The task: find one of 15 crystals that contain zinc whose band gap is 0.613 eV, within 0.100 eV. We calculate candidates one by one with r2SCAN in VASP 6.6.1. Here is the mean nearest-neighbour distance of each candidate, as known from earlier calculations.

| candidate | structure | mean nearest-neighbour distance (Å) |
|---|---|---|
| SrZnAsF | P4/nmm | 2.524 |
| Zn2CdSe3 | P3m1 | 2.483 |
| Zn3SnO4 | Cm | 1.988 |
| Zn2Ga5Ge | P3m1 | 2.544 |
| CaZn3O4 | R3m | 1.993 |
| Hf4ZnPt | C2/m | 2.865 |
| ZnCdHgSe3 | Cm | 2.524 |
| ZnCd3Si2Ge2O12 | P1 | 1.894 |
| Mg3ZnC4N8 | C2 | 1.424 |
| ZnCd2Br4F2 | Pmmm | 2.342 |
| ZnCdHgTe3 | Cm | 2.712 |
| ZnCd3S4 | Pm | 2.441 |
| Zn4AlInO7 | P6_3/mmc | 1.955 |
| ZnWO4 | P2/c | 1.878 |
| Zn2C | P4_2/mnm | 2.024 |

The choice follows a trend from earlier results for crystals that contain zinc: a larger mean nearest-neighbour distance mostly comes with a smaller band gap.

The search begins with ZnCd3S4, at a band gap of 1.738 eV. This is too high. So we pick a crystal with a larger mean nearest-neighbour distance: Hf4ZnPt, with 2.865 Å. It gives 0.000 eV. The linear estimate gives a mean nearest-neighbour distance of about 2.715 Å. Of the crystals left, ZnCdHgTe3 lies nearest, at 2.712 Å. We get 0.679 eV. This crystal fits the target of 0.613 eV. We end the search here.